### Among crystals that contain indium, a crystal with a given volume per atom

Among 10 crystals that contain indium, the aim is to find one with a volume per atom of 21.2 Å³, within 0.6 Å³, by calculating the volume per atom with PBE in VASP for one candidate after another.

Already known for each candidate is the mean atomic mass, given in the following table.

| candidate | structure | mean atomic mass (u) |
|---|---|---|
| In2CuSn | P4/mmm | 102.97 |
| AlGaIn3As3N2 | Cm | 69.39 |
| In3Au5Se4 | C2/m | 137.10 |
| GaInCdO4 | R3m | 51.56 |
| LiInTe2 | R3m | 94.24 |
| YInN2 | C2/m | 57.94 |
| YAlIn2N4 | P3m1 | 50.19 |
| Sc2InN3 | I4/mmm | 41.13 |
| Hf9Mn6In14Co | Fm-3m | 120.08 |
| YInAu2 | Heusler | 149.42 |

Among crystals that contain indium, a higher mean atomic mass has mostly gone with a larger volume per atom in earlier results, and this guides the search. To begin with, In2CuSn is calculated and yields 22.6 Å³. With the result above the target, LiInTe2 is chosen for its lower mean atomic mass of 94.24 u. It gives 33.8 Å³. The result for LiInTe2 went the wrong way, which shows that the mean atomic mass is not the only thing that counts. The search continues from here. Since the result is too high, the next candidate has a lower mean atomic mass. This is YAlIn2N4, at 50.19 u, and it gives 15.3 Å³. Taking a straight line through the last two results, a mean atomic mass of about 64.24 u should meet the target. This makes AlGaIn3As3N2, at 69.39 u, the next choice, and it gives 20.8 Å³. The crystal thus meets the target within the tolerance, and the search ended.